Picking one of the crystals of space group P3m1 by its minimum direct gap

The question here is which of 13 crystals of space group P3m1 has a minimum direct gap of 1.39 eV, within 0.05 eV. The minimum direct gap is calculated with LDA (VWN) in FLEUR, one candidate at a time. The relaxation of the structures was done separately, with PBEsol, before these calculations. Below, each candidate is listed with its mean atomic mass, which was known beforehand.

| candidate | mean atomic mass (u) |
|---|---|
| Al2CS | 24.51 |
| MgSiN2 | 20.10 |
| Al2InN3 | 35.13 |
| Zn2BeCd3S6 | 55.78 |
| MgCdHgS3 | 72.25 |
| Zn2HgS3 | 71.25 |
| ZnCd2S3 | 64.40 |
| ZnCd2Te3 | 112.17 |
| Zn5CdS6 | 52.64 |
| Ga3AsP2 | 57.67 |
| ZnCd2Se3 | 87.85 |
| MgCdSe2 | 73.66 |
| MgZnHgS3 | 64.41 |

For crystals of space group P3m1, earlier results suggest that the mean atomic mass and the minimum direct gap mostly move in opposite directions: a higher mean atomic mass tends to mean a smaller minimum direct gap. I chose the candidates with this in mind. Starting with MgZnHgS3, the result was 0.78 eV. The result lies below the target. The next candidate was Al2InN3, with a lower mean atomic mass of 35.13 u, and it gave 1.22 eV. A straight line through the last two results puts the target at a mean atomic mass of about 23.82 u. Of the candidates left, Al2CS comes nearest, at 24.51 u, and it gave 2.24 eV. After three runs, the search has come up empty. Going by the results so far and the rule we used to steer it, the crystal we want should have a mean atomic mass between 24.51 u and 35.13 u, but none of the remaining candidates falls in that range. The closest we got was Al2InN3, at 1.22 eV.